## Finding the biaxial strain in the (001) plane that gives TeO2 (P4_12_12) a chosen band gap

Our task is to find the biaxial strain in the (001) plane that brings the band gap of TeO2 (P4_12_12) to 4.082 eV, within 0.010 eV. Each trial is a calculation with HSE06, run in VASP 6.6.1. Only a fixed set of settings can be run: 0, +1, +2 and +3 %.

A first calculation at 0 % gives 4.149 eV. The first setting tried was the outermost one available. The value it produced was too high. Only one direction is left open. The next run uses +1 % and returns 4.085 eV. This meets the target of 4.082 eV within the tolerance. The search took two runs.